Using LDA in CP2K, we will search for the strain along [001] under uniaxial stress at which the uniaxial stress of NaSn3 (Cu3Au type) comes to -0.41 GPa, allowing a deviation of 0.06 GPa. You cannot pick any value you like here. Runs are possible at -2.4, -1.2, +1.2 and +2.4 %, and at no other settings.

At +1.2 %, the first run comes out at 0.36 GPa.

So far the value is too high. Since more stretching needs more tensile stress, the next setting should lie on the side this points to, so we try -2.4 %. It gives -0.73 GPa.

A straight line through the last two runs reaches the target at about -1.3 %. The nearest available setting is -1.2 %, which gives -0.40 GPa.

Here the result matches the target of -0.41 GPa within the tolerance, and the search ends.